**Target mean nearest-neighbour distance for BaSrZr2O6 (Pmm2): a search over biaxial strain in the (001) plane**

The aim of this search is to find the biaxial strain in the (001) plane at which the mean nearest-neighbour distance of BaSrZr2O6 (Pmm2) reaches 2.252 Å, within 0.002 Å. Each setting is checked by a calculation with MACE-MPA-0 in MACE. The available settings are -1.5, -0.75, 0, +0.75 and +1.5 %, and runs at any other setting are not possible.

The first run, at 0 %, gives 2.243 Å. The latest result is too low. The next setting is taken from the side indicated by the fact that stretching a crystal usually moves its atoms apart, so the search proceeds to +1.5 %, where the value is 2.259 Å. A linear estimate based on the last two runs gives about +0.84 %, and the run at the nearest available setting, +0.75 %, results in 2.252 Å. This result lies within the tolerance around the target of 2.252 Å, so the search stops here after three runs.